At which biaxial strain in the plane normal to [001] does the band gap of CdTe (zinc blende) come to 1.07 eV, within 0.01 eV? We run r2SCAN calculations in the unnamed code to find out. We restrict the search to 0, +0.5, +1, +1.5, +2, +2.5 and +3 %, since the setup allows runs at these settings only.

At 0 %, the first calculation yields 1.17 eV. At the outermost setting the first run gives a value that is too high. The remaining candidates all lie on one side, and the next run, with +1 %, gives 1.09 eV. Still short of the target, we push further to +1.5 %, which gives 1.06 eV. The result matches 1.07 eV within the tolerance, and the search stops after three runs. If we interpolate between the runs, exactly 1.07 eV falls at about +1.333 %.